Target: a density of 6.539 g/cm³ for La2TiZnO6 (R-3), within 0.010 g/cm³. Setting varied: biaxial strain in the (0001) plane. Each run is calculated with CHGNet 0.3.0 in the chgnet package. Runs are available only at the following settings: -3, -2, -1 and 0 %.

The first run, at −1 %, gives 6.483 g/cm³. The current value is too low. Since stretching a crystal usually lowers its density, the next run uses −2 %, which gives 6.546 g/cm³. That lies within the tolerance, which ends the search.